# Young's modulus across crystals that contain antimony: looking for a match

Target: a Young's modulus of 44.98 GPa, within 3.00 GPa, among 9 crystals that contain antimony. Calculations are PET-MAD-S 1.6 in UPET, one candidate per run.

Listing the mean nearest-neighbour distance of each candidate, taken from calculations done before:

| candidate | mean nearest-neighbour distance (Å) |
|---|---|
| TaSbO5 (Pm) | 1.92 |
| Al3GaSb2AsP (Pm) | 2.48 |
| Cd3SbP (Pmm2) | 2.74 |
| Pd2Sb2TeSe (P2_1) | 2.68 |
| InBSbP (R3m) | 2.19 |
| Ga2In2SbAs2P (Pm) | 2.49 |
| RbK2Au3Sb2 (R3m) | 3.05 |
| Ga4In2Sb4AsP (P3m1) | 2.56 |
| Ga6SbPSe4 (C2/m) | 2.63 |

For crystals that contain antimony, earlier results suggest that when the mean nearest-neighbour distance is larger, the Young's modulus is mostly lower. That guides my next pick.

1. I started with Ga4In2Sb4AsP and got 75.16 GPa.
2. Too high. I moved to Cd3SbP, whose mean nearest-neighbour distance is larger (2.74 Å), and got 44.04 GPa.

Good enough: this crystal meets the target, and it took two runs.